Which of 11 crystals of four elements has an effective electron mass of 0.52 mₑ, within 0.02 mₑ? Candidates are calculated one at a time with r2SCAN in the unnamed plane-wave code.

We list the band gap of the candidates in the table below. The values are taken from earlier calculations.

```
candidate           band gap (eV)
LaLuAl2O6 (P-3m1)             3.9
Bi4I3BrO4 (Pm)                2.3
Sc2AlGaN4 (Cm)                1.4
ScPb2SbO6 (Amm2)              1.7
BeCdHgSe3 (P3m1)              0.6
YAlGa6N8 (C2/m)               0.6
AlGa2Ag3Se6 (C2)              0.6
K4TaSbO6 (P3)                 3.5
CsAsH2O4 (P2_1/m)             4.8
Ca2Zn3Te3Se2 (R3m)            1.0
MgZn2Cd2Te5 (R3m)             1.3
```

Earlier results for crystals of four elements show that those with a larger band gap mostly have a larger effective electron mass. This guides the choice among the candidates.

Candidate 1 is AlGa2Ag3Se6. Its effective electron mass is 0.11 mₑ. Too low a result calls for a larger band gap. The candidate Bi4I3BrO4, at 2.3 eV, gives 0.71 mₑ. A straight line through the last two results puts the target at a band gap of about 1.8 eV. Of the remaining candidates, ScPb2SbO6 comes nearest, with 1.7 eV. It gives 0.52 mₑ. This crystal is the one that was sought. Its value matches the target of 0.52 mₑ within the tolerance.